At what biaxial strain in the (0001) plane does the strain normal to the plane of TaSi2C3 (P3m1) come to -0.267 % within 0.050 %? I determined this with PET-OMat-S calculations in UPET 0.3.1. The available runs cover -1, -0.5, +0.5 and +1 % and nothing in between.

At +1 % the result is -0.480 %. With the value too low, I used what is known from physics: a crystal that is stretched in a plane usually gets thinner across it. That pointed me to +0.5 %, and the run gave -0.238 %. That is close enough, so no further runs were needed.